Finding the strain along [100] under uniaxial stress that gives RbLiF2 (C2/c) a chosen volume per atom

The aim is to set the strain along [100] under uniaxial stress so that RbLiF2 (C2/c) reaches a volume per atom of 15.64 Å³, to within 0.01 Å³. Calculations with PET-MAD-S 1.6 in UPET 0.3.1 are used for this. Bear in mind that the runs are limited to -1, 0, +1 and +2 %.

At 0 %, the starting point, the value is 15.56 Å³.

The current value is too low. It is known that stretching a crystal usually gives it more volume. This points towards +1 %, which gives 15.64 Å³. That lies within the tolerance. The search is complete after two runs.